## Locating the biaxial strain in the (0001) plane at which VWS4 (P-3m1) attains a prescribed mean nearest-neighbour distance

For VWS4 (P-3m1), the aim is to find the biaxial strain in the (0001) plane at which the mean nearest-neighbour distance comes to 2.3889 Å within 0.0010 Å. Calculations with PBE+D3(BJ), carried out in VASP, settle the matter. It should be kept in mind that the available settings are restricted to -2, -1, 0, +1 and +2 %, and no calculation can be performed between or beyond them.

Starting at +1 %, one obtains 2.3806 Å. It is known that stretching a crystal usually moves its atoms apart. With the current value too low, this fixes the side on which the search must continue, and the run with +2 % returned 2.3885 Å. This lies within the tolerance, and the search ends here.